The transverse speed of sound of crystals of two elements compared with a target value

The task is to find, among 12 crystals of two elements, one with a transverse speed of sound of 2.57 km/s, to within 0.10 km/s. Each candidate is calculated separately with MACE-MPA-0 in MACE 0.3.16.

The table below lists each candidate with its mean atomic mass, which is known in advance.

```
candidate             mean atomic mass (u)
PtIr9 (P-6m2)                       192.51
Al2Mo (P6/mmm)                       49.97
Cd2Pt (antifluorite)                139.97
InSe (Pnnm)                          96.90
CoSb2 (Pa-3)                        100.82
AgW2 (Fmmm)                         158.52
Ru3Mo (Cu3Au type)                   99.79
SiC (wurtzite)                       20.05
Fe3Ge (Cu3Au type)                   60.04
GaP (wurtzite)                       50.35
ScRh5 (P6/mmm)                       93.25
Ta2Ga (P6_3/mmc)                    143.87
```

Within crystals of two elements, the transverse speed of sound has mostly been lower where the mean atomic mass is higher, according to earlier results. This rule, limited to crystals of two elements, steers the choice of candidates.

First calculated is Cd2Pt, and the result is 1.17 km/s.

Since the result lies below the target, we turn to a crystal with a lower mean atomic mass. This is InSe, at 96.90 u, and it gives 1.43 km/s.

That is too low, so the next candidate has a lower mean atomic mass: Fe3Ge, with 60.04 u. It gives 2.77 km/s.

The value is too high. A higher mean atomic mass should help, so ScRh5 (93.25 u) is next. Its result is 2.59 km/s.

This crystal meets the target of 2.57 km/s, and the search stops after four runs.